In this example, the question is which of 13 crystals that contain zinc has a formation energy of -0.358 eV/atom, within 0.050 eV/atom. We calculate the formation energy for one candidate at a time, using LDA in CP2K 2026.2. The table below collects the volume per atom for all candidates, known from earlier calculations.

| candidate | structure | volume per atom (Å³) |
|---|---|---|
| MgZnTe2 | R-3m | 24.2 |
| ZnGaCuSe3 | Cm | 21.4 |
| ZnSnTe2 | R-3m | 26.0 |
| Zn3Al3SbAs2Se3 | Cm | 23.0 |
| ZnCd3S4 | P3m1 | 22.9 |
| MgZnF4 | I4_1md | 11.0 |
| Zn3Cd2Se5 | R3m | 24.0 |
| MgZn3S4 | R3m | 19.6 |
| Zn2Sn3O5 | I4/mmm | 14.9 |
| Zn7GeO8 | Cm | 10.2 |
| ZnAlGaSiAs4 | I-4 | 21.6 |
| ZnCuO2 | P-4m2 | 11.2 |
| ZnCd2SnO4 | Pmm2 | 15.0 |

Since earlier results for crystals that contain zinc show that a larger volume per atom mostly comes with a higher formation energy, the volume per atom gives us a hint about where to look. As a first try, Zn7GeO8 gives -1.465 eV/atom. Because the result is too low, we choose MgZn3S4, whose volume per atom of 19.6 Å³ is larger. Its result is -1.050 eV/atom. That falls short, so the next candidate is MgZnTe2, with a larger volume per atom of 24.2 Å³. Its result is -0.441 eV/atom. This is too low, so a crystal with a larger volume per atom is taken next: ZnSnTe2, with 26.0 Å³. It gives -0.191 eV/atom. So far the search has not found a match. From the results and the rule that guided the search, the crystal we want should have a volume per atom between 24.2 Å³ and 26.0 Å³, yet none of the remaining candidates falls in that range. The closest result came from MgZnTe2, with -0.441 eV/atom.